## Candidates from crystals of space group Amm2 with a required volume per atom

We look for a crystal among 11 crystals of space group Amm2 whose volume per atom is 9.4 Å³, to within 0.9 Å³. Each candidate is calculated in turn with PBE, using the unnamed plane-wave code.

The following table lists the candidates together with their known mean atomic mass.

```json
[
  {"candidate": "BaHfH6", "mean atomic mass (u)": 40},
  {"candidate": "TiSi", "mean atomic mass (u)": 38},
  {"candidate": "WSi4", "mean atomic mass (u)": 59},
  {"candidate": "AlH5", "mean atomic mass (u)": 5},
  {"candidate": "Ga2BAs3", "mean atomic mass (u)": 63},
  {"candidate": "BaTlN", "mean atomic mass (u)": 119},
  {"candidate": "RbPd4N3", "mean atomic mass (u)": 69},
  {"candidate": "Zr2PdSi4Ge", "mean atomic mass (u)": 59},
  {"candidate": "Mg6TiW", "mean atomic mass (u)": 47},
  {"candidate": "ZrB4C", "mean atomic mass (u)": 24},
  {"candidate": "Ge2Sb2Se", "mean atomic mass (u)": 94}
]
```

Since earlier results for crystals of space group Amm2 show that a higher mean atomic mass mostly goes with a larger volume per atom, the mean atomic mass serves as a guide in this search. The first candidate is BaTlN, and its volume per atom comes out as 31.9 Å³. To bring the value down, we go to a lower mean atomic mass. The candidate TiSi, at 38 u, gives 14.7 Å³. A straight line through the last two results places the target at a mean atomic mass of about 13 u. The closest remaining candidate is AlH5 (5 u), which gives 9.2 Å³. It matches the target of 9.4 Å³ within the tolerance, and the search stops after three runs.